We look for the biaxial strain in its plane that gives SiGeSn2Se8 (single layer) a film height of 3.15 Å, within 0.01 Å. Each run is a PET-OMat-S calculation in UPET. Only the settings 0, +1.2, +2.4 and +4.8 % can be used for the runs.

The first run is at +1.2 %. It gives 3.12 Å. The result is below the target. To find the direction, we run at +2.4 %. This gives 3.09 Å. A straight line through the last two runs reaches the target at about 0.0 %. The nearest available setting is 0 %. It gives 3.15 Å. This is within the tolerance, so the search ends.

The following table gives each run from the steps above, in the order they were made.

| strain (%) | height (Å) |
|---|---|
| 1.2 | 3.12 |
| 2.4 | 3.09 |
| 0 | 3.15 |